Runs with PET-OMAD-S in UPET 0.3.1 determine at which pressure the mean nearest-neighbour distance of AlRu (CsCl type) comes to 2.564 Å, within 0.002 Å. No settings other than 0, 2.5, 5 and 10 GPa are available for runs.

The first run, at 0 GPa, gives 2.576 Å. The value so far is too high. Since pressure usually brings the atoms closer together, the next run uses 5 GPa, which gives 2.556 Å. The last two runs, joined by a straight line, put the target at about 3.0 GPa. The run at 2.5 GPa, nearest available, gives 2.565 Å. This is within the tolerance. The search is complete after three runs.